Tuning the density of ScB2 (P6/mmm) through the pressure

At which pressure does ScB2 (P6/mmm) attain a density of 4.07 g/cm³ within 0.02 g/cm³? I address this question with PBEsol in VASP 6.6.1. Only the settings 0, 5, 10, 15 and 20 GPa could be computed, so the answer has to be chosen from among them.

The initial run at 0 GPa gives a value of 3.74 g/cm³.
At this point my result was too low. It is known that pressure raises the density, so the next setting I chose was 5 GPa, and it yielded 3.83 g/cm³.
Drawing a straight line through the two most recent results, I place the target at about 18.3 GPa. The calculation at 20 GPa, the closest setting available, yields 4.07 g/cm³.
This matches the target of 4.07 g/cm³ within the tolerance, so I stopped the search after three runs.